We look for a crystal with an elastic constant C33 of 42.5 GPa, within 5.0 GPa, among 15 crystals that contain tellurium. Candidates are calculated one at a time with PET-MAD-S 1.6, using UPET. For each candidate, the volume per atom has been calculated before. These values are collected in the table below.

\begin{tabular}{lrr}
\hline
candidate & structure & volume per atom (Å³) \\
\hline
ZnHg2Te3 & I-4m2 & 33.02 \\
Mg3Cd3Te5Se & P3m1 & 33.36 \\
GaAgTe2 & I-42d & 30.78 \\
LaTeF & P4/nmm & 23.81 \\
GeSn2Te2Se & P-3m1 & 28.80 \\
Cs2Te & P6\_3/mmc & 47.41 \\
Mg4TeSeS2 & P3m1 & 26.06 \\
Mg4TeSe2S & P3m1 & 27.09 \\
Zn3Hg3Te4Se2 & P3m1 & 29.88 \\
CuGeAsTe & R3m & 24.71 \\
Zn2Hg4Te3S3 & P3m1 & 28.21 \\
Na2V3TeS6 & P-62m & 18.86 \\
Zn2CdTe2Se & P3m1 & 28.58 \\
TaNbCu6Te8 & P-42m & 26.46 \\
ZrTe & WC type & 24.39 \\
\hline
\end{tabular}

In earlier results for crystals that contain tellurium, the volume per atom and the elastic constant C33 mostly move in opposite directions, so that a larger volume per atom tends to mean a lower elastic constant C33. The candidates are picked with this in mind.

First, Zn3Hg3Te4Se2 is calculated, giving 86.9 GPa. The result is above the target. We therefore move to a crystal with a larger volume per atom, namely Mg3Cd3Te5Se (33.36 Å³), which gives 63.3 GPa. That is too high. A candidate with a larger volume per atom is needed, so Cs2Te (47.41 Å³) comes next and gives 23.6 GPa. After three runs, the search ends without a match. The results so far, together with the rule that guided the search, place the wanted crystal at a volume per atom between 33.36 Å³ and 47.41 Å³. None of the remaining candidates falls in that range. The closest result was that of Cs2Te, at 23.6 GPa.